Among 8 sheets that contain tantalum, we look for a work function of 5.02 eV, within 0.04 eV. Calculations with PBE+D3(BJ) in VASP 6.6.1 test the candidates one after another. We start from earlier calculations. They give the following mean nearest-neighbour distance for the candidates.

```
candidate          form  mean nearest-neighbour distance (Å)
TaSnTe4    single layer                               2.8220
TaWTe4     single layer                               2.7456
TaWS4      single layer                               2.4269
HfTaSe4        4 layers                               2.6142
HfTaSn2S8      2 layers                               2.5076
TaSbSe4        3 layers                               2.6159
TaWSe4     single layer                               2.5572
Ta2SnSe6   single layer                               2.6404
```

A rule from earlier results applies to sheets that contain tantalum. Those with a larger mean nearest-neighbour distance mostly have a smaller work function. So the mean nearest-neighbour distance guides the choice.

Candidate one is HfTaSn2S8. Its calculated work function is 5.73 eV. Above target, so the search turns to a larger mean nearest-neighbour distance. TaWTe4 has 2.7456 Å and gives 4.85 eV. Below target, so the search turns to a smaller mean nearest-neighbour distance. Ta2SnSe6 has 2.6404 Å and gives 5.13 eV. Summary of the search: three runs in total, and no crystal found. Judging by the results and the guiding rule, the wanted mean nearest-neighbour distance lies between 2.6404 Å and 2.7456 Å. No untried candidate has a value in this interval. Nearest was Ta2SnSe6, with 5.13 eV.